### Searching films with (100) faces for a chosen minimum direct gap

We are looking for a crystal with a minimum direct gap of 1.167 eV, within 0.090 eV, among 10 films with (100) faces. The minimum direct gap of each candidate is calculated with PBE in the unnamed plane-wave code, one by one.

We can start from earlier results, which give the following values of mean nearest-neighbour distance for the candidates.

```
candidate      crystal structure    film  mean nearest-neighbour distance (Å)
La4S3N2(100)                Pnnm  10.2 Å                               2.5261
Al2O3(100)                  C2/m  11.6 Å                               1.8002
In5AsP4(100)                Imm2   8.5 Å                               2.5654
Ta2O5(100)                  Cmmm   7.7 Å                               1.9045
Ga3As2P(100)               I-4m2  10.0 Å                               2.4214
GaIn4Sb5(100)              I-4m2   4.6 Å                               2.7826
CsAuBr3(100)              I4/mmm  11.9 Å                               2.7545
Sc3GaN4(100)              I4/mmm   6.7 Å                               2.1749
PbSbClO2(100)               Cmcm   8.5 Å                               2.3305
Al2BN3(100)               Cmc2_1  13.4 Å                               1.6946
```

Among films with (100) faces, a larger mean nearest-neighbour distance has mostly gone together with a smaller minimum direct gap in earlier results. That helps decide which candidate to try.

The search begins with La4S3N2(100), giving 1.363 eV. The value lies above the target. A crystal with a larger mean nearest-neighbour distance should help, so In5AsP4(100) (2.5654 Å) is next, giving 1.124 eV. So this is the crystal we set out to find, and it took two runs to get there.